Among 11 crystals that contain oxygen, we look for one with a band gap of 1.60 eV ± 0.20 eV. Candidates are calculated one by one with r2SCAN-L in VASP 6.6.1.

Table: mean nearest-neighbour distance for each candidate, from earlier calculations.

| candidate | mean nearest-neighbour distance (Å) |
|---|---|
| NiPdO2 (R-3m) | 1.9524 |
| Li3BiO4 (I-42m) | 1.9634 |
| Li2O (antifluorite) | 1.9743 |
| Ge3Se4O2 (P1) | 2.0561 |
| Sc2CdO4 (R3m) | 2.0923 |
| ZrO (P-62m) | 2.1882 |
| ZrTiO2 (P321) | 2.1053 |
| Mg3CuO4 (Pm-3m) | 2.0992 |
| SrLaZr2O6 (I-42m) | 2.2038 |
| LiAlC2O6 (R-3) | 1.4412 |
| CO2 (P4_12_12) | 1.3781 |

Since earlier results for crystals that contain oxygen mostly pair a larger mean nearest-neighbour distance with a smaller band gap, the search is guided by the mean nearest-neighbour distance. The search starts with Mg3CuO4, which gives 0.00 eV. Too low, so next a crystal with a smaller mean nearest-neighbour distance: Li3BiO4, at 1.9634 Å. It gives 1.49 eV. This is the crystal sought, and the search stops here after two runs.